For GaIn3P4 (Amm2), the share of P replaced by As is sought at which the shear modulus comes to 23.61 GPa, with a tolerance of 0.50 GPa. The runs are MACE-MPA-0+D3(BJ) calculations performed in MACE. Within the present scheme, calculations are possible exclusively at 0, 25, 50, 75 and 100 %.

The initial run is made at 25 % and yields 28.41 GPa.

As the result is too high and its dependence on the setting is not yet known, a second run follows at 75 %, which yields 23.31 GPa.

The result is within the tolerance, so the search is complete after two runs.

From interpolation between the calculated points, a value of exactly 23.61 GPa corresponds to about 72.1 %.